The aim is to find, among 8 films that contain fluorine, a crystal with an electron affinity of 1.897 eV, accepted within 0.100 eV. Each candidate is calculated separately with PBE, using SIESTA. Before these calculations, the structures had been relaxed with a different method, PBEsol. The following table gives the band gap of the candidates, as obtained in earlier calculations.

| candidate | crystal structure | film | band gap (eV) |
|---|---|---|---|
| AlFeF5(100) | Immm | 3.6 Å | 0.5 |
| NaMgF3(100) | Pnma | 11.0 Å | 6.0 |
| Cs2NiF6(110) | Fm-3m | 9.4 Å | 1.4 |
| SnF2(001) | P2_12_12_1 | 12.4 Å | 3.5 |
| Li2HfF6(10-10) | P-31m | 8.6 Å | 7.7 |
| Si3F(111) | – | 9 Å, H-capped, F at the surface | 0.9 |
| MgZnHF3(110) | Cmcm | 9.0 Å | 5.6 |
| Cs2PdF6(110) | Fm-3m | 9.5 Å | 2.0 |

Earlier results for films that contain fluorine show that those with a larger band gap mostly have a smaller electron affinity. The next candidate is chosen with this in mind.

The first calculation is for Cs2PdF6(110). Its electron affinity comes out as 5.075 eV. The last result exceeds the target, so NaMgF3(100) is calculated next, with a larger band gap of 6.0 eV. It gives 1.873 eV. The search is complete after two runs, because this crystal matches the target within the tolerance.